The aim is to find the biaxial strain in the (111) plane at which ZnO (zinc blende) has a transverse speed of sound of 2.662 km/s, within 0.008 km/s. Each run is a PBEsol calculation in Quantum ESPRESSO 7.5. A run can be set up at 0, +1, +2 and +3 %, but not at any other setting.

The search starts at +3 %. The result is 2.767 km/s. The first run used a setting at one end of the range, and its result was too high. Only settings on one side of it remain. The next run uses +2 % and gives 2.717 km/s. Drawing a straight line through the last two results puts the target near +0.9 %. The next run is at +1 %, the nearest setting available, and gives 2.662 km/s. This result is close enough to the target, so no further run is needed.